A step-by-step screen of crystals that contain chlorine for a wanted band gap

Our question is which of 11 crystals that contain chlorine has a band gap of 3.06 eV, allowing a tolerance of 0.10 eV. We calculate the band gap with PBE in Quantum ESPRESSO 7.5, one candidate after another. Before these calculations, the crystal structures had already been relaxed with a different method, LDA.

The following table lists the candidates together with their mean atomic mass, which is already known.

\begin{tabular}{lrr}
\hline
candidate & structure & mean atomic mass (u) \\
\hline
Cs2Pb2Br3Cl3 & Cm & 103 \\
Li5AuCl6 & C2/m & 37 \\
Cs2Ge2Br3Cl3 & Cm & 76 \\
InCdS2Cl & P2/m & 65 \\
KTlTeCl6 & P4\_2/mmc & 65 \\
YClO & P4/nmm & 47 \\
AlCdS2Cl & P2/m & 48 \\
Li5AgCl6 & C2/m & 30 \\
ScCdS2Cl & P2/m & 51 \\
Rb2TeCl6 & Fm-3m & 57 \\
Rb2TeBr3Cl3 & Fmm2 & 72 \\
\hline
\end{tabular}

Earlier work on crystals that contain chlorine shows a trend that helps here, since a higher mean atomic mass tends to come with a smaller band gap. Following this trend, we can pick the next candidate more sensibly. Our first choice is ScCdS2Cl. Its band gap turns out to be 0.92 eV. That falls short of the target, so we move to a lower mean atomic mass and calculate Li5AgCl6 (30 u). The result is 3.81 eV. A linear estimate from the last two results gives a mean atomic mass of about 35 u. The closest remaining candidate is Li5AuCl6, at 37 u. The result is 3.11 eV. So this is the crystal we were looking for, with a result close enough to 3.06 eV. The search took three runs.